Calculations in VASP with PBEsol are used here. They should find the share of In replaced by Sc at which LaInO3 (Pnma) reaches a lattice parameter b of 8.044 Å, within 0.009 Å. Only a limited set of settings is available. It consists of 0, 25, 50, 75 and 100 %.

At 25 %, the first run gives 8.181 Å. Above target. To learn which way to move, a second run is made at 0 %. It gives 8.219 Å. The change went the wrong way. So the next run is at 50 %. The result is 8.134 Å. The change helped, but the target is not reached yet. Next is 75 %, further along. It gives 8.092 Å. That step went the right way, but not far enough. So 100 %, further on, comes next. It gives 8.047 Å. Close enough. The target of 8.044 Å is reached, and the search ends after five runs.